Tuning the density of CoMoGe2 (P2_1) by strain along [010] under uniaxial stress

This section asks which strain along [010] under uniaxial stress gives CoMoGe2 (P2_1) a density of 9.052 g/cm³, within 0.006 g/cm³, and answers it with PBEsol calculations in Quantum ESPRESSO 7.5. Calculations can be done at -1, 0, +1 and +2 % and at no other setting.

The first run, at -1 %, gives 9.101 g/cm³.

It is known that stretching a crystal usually lowers its density. With the current value too high, the search continues at +1 %, which yields 9.038 g/cm³.

The target lies between the results at -1 % and +1 %, so the next run is at 0 %, between them. It gives 9.070 g/cm³.

The neighbouring settings 0 % and +1 % give results on either side of 9.052 g/cm³, but neither lies within the tolerance. The closer of the two is +1 %, with 9.038 g/cm³. A straight line between the two results reaches 9.052 g/cm³ at about +0.6 %.

The runs discussed so far appear in the table below, in chronological order.

| strain (%) | density (g/cm³) |
|---|---|
| -1 | 9.101 |
| 1 | 9.038 |
| 0 | 9.070 |